## A search among crystals of space group P4/mmm for a given mean nearest-neighbour distance

Using AM05 in SIESTA, we calculate the mean nearest-neighbour distance of 13 crystals of space group P4/mmm one by one until one reaches 3.1830 Å within 0.0500 Å.

We start from the mean atomic mass, which the table gives for each candidate.

```
candidate   mean atomic mass (u)
Sr2TlAgO4                   68.9
TlCd                       158.4
NbAl2Ni4Mo                  59.7
CsPbICl2                   107.6
KBaI2Br                    102.0
Sr2InAgO4                   57.7
Sr2ZrPbO6                   57.0
VMoN2                       43.7
Cr2MoO9                     28.7
LiSc                        25.9
CdCuO2                      52.0
Sr2GaAgO4                   52.1
AlGaCo2                     53.6
```

Among crystals of space group P4/mmm, a higher mean atomic mass mostly goes with a larger mean nearest-neighbour distance, according to earlier results. The search uses this to pick the next candidate.

For VMoN2, the first candidate, we obtain a mean nearest-neighbour distance of 2.1008 Å. Since the value lies below the target, we choose a higher mean atomic mass and calculate CsPbICl2 (107.6 u), which gives 3.1557 Å. It is the crystal the search is after, so no further candidate is checked.